We sought the pressure at which the density of Li2TaSbO6 (P4/m) reaches 6.147 g/cm³ within 0.020 g/cm³, using PBE calculations in VASP. Calculations are available only at the following settings: 0, 3, 6 and 12 GPa.

The first run, at 0 GPa, gives 5.939 g/cm³. Because pressure raises the density, a value that is too low indicates on which side the target lies. The next run was therefore made at 6 GPa and yielded 6.160 g/cm³. With the target of 6.147 g/cm³ reproduced within the tolerance, the search is complete. By interpolation, the setting that would give exactly 6.147 g/cm³ is estimated at about 5.65 GPa.